# Finding the pressure that gives TiCrCN (Cm) a set lattice parameter c

We look for the pressure that brings the lattice parameter c of TiCrCN (Cm) to 5.1026 Å, to within 0.0010 Å, with CHGNet 0.3.0 calculations run in the chgnet package. Runs can be done only at 0, 1.5, 3 and 4.5 GPa.

At 3 GPa, the first result is 5.0951 Å. The current result is too low. Because pressure usually shortens the lattice parameters, the step goes to 1.5 GPa. It gives 5.1024 Å. The result is close enough to 5.1026 Å, and the search ends here.